## Which of the crystals that contain lanthanum has the wanted Fermi velocity?

Our goal is a Fermi velocity of 6.31 ×10⁵ m/s, within 0.10 ×10⁵ m/s, among 10 crystals that contain lanthanum. We compute the Fermi velocity of one candidate after another with SCAN in VASP. Before these calculations, we relax the crystal structures with PBEsol.

The table lists the mean atomic mass of each candidate, which we already know.

```json
[
  {"candidate": "LaCu2Si (R-3m)", "mean atomic mass (u)": 74},
  {"candidate": "LaPt2Si (R-3m)", "mean atomic mass (u)": 139},
  {"candidate": "LaZn2 (P6/mmm)", "mean atomic mass (u)": 90},
  {"candidate": "LaMnZn2 (P4/mmm)", "mean atomic mass (u)": 81},
  {"candidate": "LaCo2Si (R-3m)", "mean atomic mass (u)": 71},
  {"candidate": "LaPd3 (Cu3Au type)", "mean atomic mass (u)": 115},
  {"candidate": "LaHfN2 (P4/mmm)", "mean atomic mass (u)": 86},
  {"candidate": "LaTl3 (Cu3Au type)", "mean atomic mass (u)": 188},
  {"candidate": "LaNi2Si (R-3m)", "mean atomic mass (u)": 71},
  {"candidate": "LaPd2Si (R-3m)", "mean atomic mass (u)": 95}
]
```

For crystals that contain lanthanum, earlier results link a higher mean atomic mass to a higher Fermi velocity in most cases. We let this steer the search.

For LaZn2, our first candidate, the Fermi velocity is 4.25 ×10⁵ m/s.

That is too low, so we turn to a crystal with a higher mean atomic mass: LaPt2Si, with 139 u. It gives 6.40 ×10⁵ m/s.

With this crystal the search is complete after two runs, since it is the one we are looking for.